I looked for a crystal among 11 crystals of the NiAs type whose lattice parameter a is 4.19 Å, allowing 0.05 Å either way, using PBE+D3(BJ) in GPAW on one candidate at a time.

Below are the candidates with their known mean atomic mass.

| candidate | mean atomic mass (u) |
|---|---|
| CdS | 72.23 |
| InS | 73.44 |
| AuSe | 137.97 |
| GaS | 50.89 |
| GaSe | 74.35 |
| BaO | 76.66 |
| InTe | 121.21 |
| MoN | 54.98 |
| ZnSe | 72.18 |
| SiC | 20.05 |
| CuSe | 71.26 |

I rely on a trend seen in earlier results for crystals of the NiAs type: those with a higher mean atomic mass mostly have a larger lattice parameter a.

The first candidate is ZnSe, and its lattice parameter a comes out as 3.75 Å.

To bring the value up I go to a higher mean atomic mass: InTe at 121.21 u gives 4.25 Å.

The result is too high. Next is BaO, whose mean atomic mass is lower at 76.66 u, and it gives 3.80 Å.

I am closing this search without a match. From the results so far and the rule that guided the search, the crystal I am looking for should have a mean atomic mass between 76.66 u and 121.21 u, but none of the untried candidates falls in that range. The closest result was that of InTe, at 4.25 Å.